Which of the crystals that contain niobium has the wanted formation energy?

Which of 12 crystals that contain niobium has a formation energy of -0.80 eV/atom, within 0.07 eV/atom? To answer this, we calculate the formation energy with r2SCAN in GPAW 26.7.0, one candidate at a time.

Each candidate's mean atomic mass is known in advance. The values are as follows.

```
candidate	structure	mean atomic mass (u)
NbAs	P6_3/mmc	83.9
Ta2NbWMo2C3N3	Cm	75.7
Nb3Ga	Cu3Au type	87.1
NbSbTe4	Imma	120.8
Hf2NbCN2	Imm2	81.7
Nb2MoCN2	P3m1	53.6
ZrNbV2Si4	Pmm2	49.8
TaNbW5Mo	R3m	161.1
NbBrN	Pmn2_1	62.3
HfNbC2	P-6m2	73.9
HfNbO4	P-42_1m	55.9
NbSnPb2O6	I4/m	72.2
```

The choice is guided by earlier results for crystals that contain niobium. In these, a higher mean atomic mass mostly comes with a higher formation energy.

1. For the first candidate, NbBrN, the formation energy is -1.04 eV/atom.
2. As the value falls short of the target, a crystal with a higher mean atomic mass is chosen next. This is NbSnPb2O6, at 72.2 u, and the result is -1.83 eV/atom.
3. NbSnPb2O6 does not behave as the rule of thumb predicts, since its result moved away from the target. So other factors besides the mean atomic mass play a part, and the search continues. As the value falls short of the target, a crystal with a higher mean atomic mass is chosen next. This is NbSbTe4, at 120.8 u, and the result is -0.28 eV/atom.
4. Too high. Nb3Ga, with a lower mean atomic mass of 87.1 u, comes next. It yields -0.18 eV/atom.
5. The result for Nb3Ga moved away from the target, against the rule of thumb. So the mean atomic mass is not all that counts. The search continues. Since the value exceeded the target, HfNbC2, with a lower mean atomic mass of 73.9 u, was calculated next, yielding -0.75 eV/atom.

This crystal therefore meets the target, and the search stops after five runs.